Our aim was to tune the pressure until the Poisson's ratio of C (diamond) came within 0.001 of 0.088. All runs were done in Quantum ESPRESSO with PBEsol. Only the settings 0, 3, 6, 9 and 12 GPa were possible for the runs.

The run at 0 GPa comes out at 0.077.

The value from the first run, at the extreme setting, was too low. With only one direction left to go, we moved on to 3 GPa. This run gave 0.081.

A straight line through the last two runs reaches the target at about 8.2 GPa. The nearest setting we can use is 9 GPa, and it gives 0.088.

That lies within the tolerance of the target, so no more runs are needed.

The table below lists all the runs described above, in the order in which they were made.

```
pressure (GPa)  Poisson's ratio
0                         0.077
3                         0.081
9                         0.088
```